Goal: a density of states near the Fermi level of 0.231 states/eV per atom, to within 0.030 states/eV per atom. The candidates are 9 crystals that contain ruthenium. r2SCAN calculations in GPAW 26.7.0 are run for one at a time.

The mean atomic mass of each candidate is already known:

```
candidate            mean atomic mass (u)
Al4CuRu (I422)                       45.4
TaRu (R-3m)                         141.0
RuSiO4 (Cmmm)                        32.2
ZrRuSb (P31m)                       104.7
SrRuO3 (Imma)                        47.3
PtRu7 (P-6m2)                       112.8
TiTaCo2Ru2 (Imm2)                    91.5
ZrRu3Si2Ge2 (Pm)                     74.5
TiNbAl3IrRu4 (Amm2)                  81.8
```

Among crystals that contain ruthenium, a higher mean atomic mass mostly goes with a higher density of states near the Fermi level. Earlier results show this. We use it to pick the next candidate.

Candidate one is ZrRuSb. Its calculated density of states near the Fermi level is 0.437 states/eV per atom. The value is above the target. Next is ZrRu3Si2Ge2, with a lower mean atomic mass of 74.5 u. It gives 0.433 states/eV per atom. That is too high. So a crystal with a lower mean atomic mass comes next: SrRuO3, whose mean atomic mass is 47.3 u. It gives 0.244 states/eV per atom. The result matches 0.231 states/eV per atom within the tolerance. The search among the crystals stops here.